At which biaxial strain in the plane normal to [001] does the shortest interatomic distance of Ga2O3 (corundum) reach 1.897 Å, within 0.001 Å? Calculations with LDA in the unnamed plane-wave code answer this. The choice of setting is limited to -3, -2.25, -1.5 and 0 %.

At 0 %, the first run gives 1.911 Å. The result is too high. Recall that stretching a crystal usually moves its atoms apart. We therefore try -1.5 % and get 1.897 Å. This meets the target 1.897 Å. No further runs are needed.